The target is a maximum gap near the Fermi level of 1.915 eV, within 0.070 eV. There are 11 gallium-doped crystals to choose from. Candidates are calculated one by one, using PBE in VASP 6.6.1. For each candidate, the change in volume per atom has already been calculated. The values are collected below.

<table>
<tr><th>candidate</th><th>crystal structure</th><th>defect</th><th>change in volume (%)</th></tr>
<tr><td>Sn2SeS3</td><td>Ima2</td><td>Ga-doped, cell of 24 atoms</td><td>-2.81</td></tr>
<tr><td>Mg4Si3SnN8</td><td>C2</td><td>Ga-doped, cell of 32 atoms</td><td>2.12</td></tr>
<tr><td>Li2Al3AgO6</td><td>C2/m</td><td>Ga-doped, cell of 36 atoms</td><td>1.20</td></tr>
<tr><td>HfGeO4</td><td>P6_3mc</td><td>Ga-doped, cell of 36 atoms</td><td>1.28</td></tr>
<tr><td>Si3Ge3N8</td><td>R-3m</td><td>Ga-doped, cell of 28 atoms</td><td>0.46</td></tr>
<tr><td>MgCdTe2</td><td>R3m</td><td>Ga-doped, cell of 28 atoms</td><td>0.07</td></tr>
<tr><td>Zn2GeSnO6</td><td>R3</td><td>Ga-doped, cell of 40 atoms</td><td>0.72</td></tr>
<tr><td>Zn2SiSnO6</td><td>R3</td><td>Ga-doped, cell of 40 atoms</td><td>1.11</td></tr>
<tr><td>GeC</td><td>zinc blende</td><td>Ga-doped, cell of 32 atoms</td><td>4.84</td></tr>
<tr><td>Mg2SnO4</td><td>Imma</td><td>Ga-doped, cell of 28 atoms</td><td>1.04</td></tr>
<tr><td>HfSiC2</td><td>R3m</td><td>Ga-doped, +2.25% biaxial strain in the (0001) plane, cell of 28 atoms</td><td>0.02</td></tr>
</table>

For gallium-doped crystals, earlier results link two properties. When the change in volume per atom is larger, the maximum gap near the Fermi level is mostly larger. The search follows this trend.

The first calculation is for Ga-doped Li2Al3AgO6. It gives a maximum gap near the Fermi level of 2.260 eV.

The value is too high. The next crystal, Ga-doped Zn2GeSnO6, has a smaller change in volume per atom: 0.72 %. It gives 1.270 eV.

Draw a straight line through the last two results. It reaches the target near a change in volume per atom of 1.03 %. The closest remaining candidate is Ga-doped Mg2SnO4, with 1.04 %. Its result is 1.972 eV.

This is the crystal we were looking for.